**Selection of a crystal from crystals with the rock-salt structure by its density**

This search covers 11 crystals with the rock-salt structure. It looks for a density of 4.9 g/cm³, within 0.2 g/cm³. Each run is a SevenNet-l3i5 calculation in SevenNet for a single candidate. The table lists the known mean atomic mass of each candidate.

```
candidate  mean atomic mass (u)
SnSb                      120.2
CuSe                       71.3
HoP                        98.0
BP                         20.9
HoAs                      119.9
CrTe                       89.8
HoSb                      143.3
MgS                        28.2
NbAs                       83.9
LaTe                      133.3
CaS                        36.1
```

Among crystals with the rock-salt structure, a higher mean atomic mass mostly goes with a higher density. Earlier results show this. The search uses it as a guide.

Run 1: HoP. Result: 7.3 g/cm³. The value lies above the target. So the next candidate should have a lower mean atomic mass. CaS is chosen, at 36.1 u. Its result is 2.6 g/cm³. A linear estimate from the last two results gives a mean atomic mass of about 66.4 u. The closest remaining candidate is CuSe, with 71.3 u. Its result is 7.0 g/cm³. Outcome: no crystal found. Range expected for the mean atomic mass: 36.1 u to 71.3 u. This range follows from the results so far and the search rule. No untried candidate lies within it. Closest result: 7.0 g/cm³, obtained for CuSe. Runs made in total: three runs.